# Finding the biaxial strain in the (001) plane that gives Pd2SiGe (P2_1) a target mean nearest-neighbour distance

Using PBEsol in VASP 6.6.1, we looked for the biaxial strain in the (001) plane at which the mean nearest-neighbour distance of Pd2SiGe (P2_1) equals 2.4917 Å to within 0.0020 Å. The settings open to us are -1.6, -0.8, 0, +0.8 and +1.6 %, and no runs are possible in between.

The first run, at -0.8 %, gives 2.4716 Å. Our current value is too low. Physics points the way here: stretching a crystal usually moves its atoms apart. Following that, we moved to +0.8 % and obtained 2.4908 Å. With that, the result sits within the tolerance of the target, and the search closes after two runs.